Finding a target volume per atom among crystals of space group I-4m2 that contain sulfur

Among 11 crystals of space group I-4m2 that contain sulfur, a volume per atom of 22.7 Å³ (tolerance 0.3 Å³) is sought. Each candidate is calculated in turn with HSE06 using the unnamed code.

Each candidate's mean atomic mass is available in advance, as listed here.

\begin{tabular}{lr}
\hline
candidate & mean atomic mass (u) \\
\hline
Ga2CuPS2 & 49.7 \\
Mg2Cd3S5 & 54.6 \\
LiIn2BiS2 & 84.9 \\
Mg5Te4S & 66.4 \\
Zn3Be2SeS4 & 42.1 \\
Mg2Zn3SeS4 & 45.2 \\
Al2CuAsS2 & 42.8 \\
Cd3Hg2SeS4 & 94.6 \\
Cd5S4O & 70.6 \\
Zn3Hg2SeS4 & 80.5 \\
Zn3Cd2SeS4 & 62.8 \\
\hline
\end{tabular}

For crystals of space group I-4m2 that contain sulfur, previous results link a higher mean atomic mass to a larger volume per atom in most cases, which informs the next choice.

First calculated: Ga2CuPS2, at 19.5 Å³. The result falls short of the target. Next is a crystal with a higher mean atomic mass, Zn3Cd2SeS4 (62.8 u), which gives 22.6 Å³. The target value 22.7 Å³ is met by this crystal, and the search stops.